Using Quantum ESPRESSO with PBE, we calculate the ionisation energy of 9 films that contain aluminium one at a time until one comes within 0.05 eV of 6.28 eV. The crystal structures had been relaxed beforehand with PBEsol.

For reference, the following table lists the band gap of each candidate, taken from earlier calculations.

| candidate | crystal structure | film | band gap (eV) |
|---|---|---|---|
| Al3P2N(110) | – | 12 Å, N at the surface | 0.59 |
| GaAlP2(11-20) | – | 8 Å, P at the surface | 1.29 |
| GaAlN2(110) | P4/mmm | 6.2 Å | 0.49 |
| Al2TeC(11-20) | R3m | 5.4 Å | 0.15 |
| GaAlSb2(11-20) | R3m | 13.0 Å | 0.58 |
| LiAlO2(001) | P4_12_12 | 11.0 Å | 3.90 |
| Al2InP3(010) | Imm2 | 11.9 Å | 1.11 |
| AlB2N3(100) | I-4m2 | 8.1 Å | 1.48 |
| AlAs(11-20) | wurtzite | 4.0 Å | 2.00 |

Earlier results for films that contain aluminium show that those with a larger band gap mostly have a higher ionisation energy, which helps guide the choice here. First up is GaAlSb2(11-20), which gives 4.63 eV. Too low, so a larger band gap is called for. The next choice is LiAlO2(001), at 3.90 eV, and it yields 6.30 eV. This is the crystal we were looking for, so the search stops here.